This section searches 12 crystals that contain oxygen for one with a maximum zone-centre phonon frequency without LO shift of 658 cm⁻¹, within 20 cm⁻¹, calculating one candidate at a time with SevenNet-0+D3(BJ) in SevenNet. The table below lists the mean nearest-neighbour distance of each candidate, taken from earlier calculations.

| candidate | structure | mean nearest-neighbour distance (Å) |
|---|---|---|
| Hg3PBrO4 | P2_13 | 1.95 |
| HfSi2GeO8 | I-4m2 | 1.70 |
| Ti2SiSnO8 | Imm2 | 1.87 |
| Ba2TaAlO6 | Fm-3m | 2.16 |
| Ba2NbBiO6 | Amm2 | 2.15 |
| LaScSb2O6 | R3m | 2.04 |
| Nb4Cu2O11 | C2/m | 1.90 |
| YAlO3 | R-3c | 1.97 |
| LiBiO2 | I4_1/amd | 2.31 |
| AlInSi2O7 | C2/m | 1.70 |
| In2Cd3GeO8 | Cm | 2.05 |
| LaLuO3 | R-3c | 2.21 |

Earlier results for crystals that contain oxygen show that those with a larger mean nearest-neighbour distance mostly have a lower maximum zone-centre phonon frequency without LO shift. This guides the choice of candidates.

First comes Ba2NbBiO6, whose maximum zone-centre phonon frequency without LO shift comes out as 736 cm⁻¹. This is too high, so a crystal with a larger mean nearest-neighbour distance comes next: LaLuO3, whose mean nearest-neighbour distance is 2.21 Å. It gives 650 cm⁻¹. Since the result falls within the tolerance of the target, this crystal is the answer and the search ends.